### Adjusting strain along [110] under uniaxial stress to reach a chosen mean nearest-neighbour distance in PdBi2 (I4/mmm)

The task was to determine at which strain along [110] under uniaxial stress PdBi2 (I4/mmm) has a mean nearest-neighbour distance of 2.9297 Å to within 0.0030 Å. I answered it with LDA runs in SIESTA 5.4.2. Calculations can be carried out at -3.6, -2.4, -1.2 and 0 % and at no other setting.

I started at 0 % and obtained 2.9468 Å.
At this point the result is too high. I know that stretching a crystal usually moves its atoms apart, so the next setting to try is -1.2 %. It gave 2.9294 Å.
The result lies within the tolerance of the target, so no further runs are needed.
Interpolating between the runs, exactly 2.9297 Å would be reached at about -1.18 %.